Sought: the pressure that brings the volume per atom of SiGe6C5 (Cm) to 12.868 Å³, within 0.050 Å³. Each run uses PBEsol in the unnamed code. Runs are restricted to 0, 4, 8 and 12 GPa, and the search is confined to these settings.

A first run at 0 GPa yields 13.213 Å³. It is known that pressure lowers the volume per atom. Because the current value is too high, the next run used 4 GPa and obtained 12.834 Å³. This is within the tolerance. The search is complete after two runs.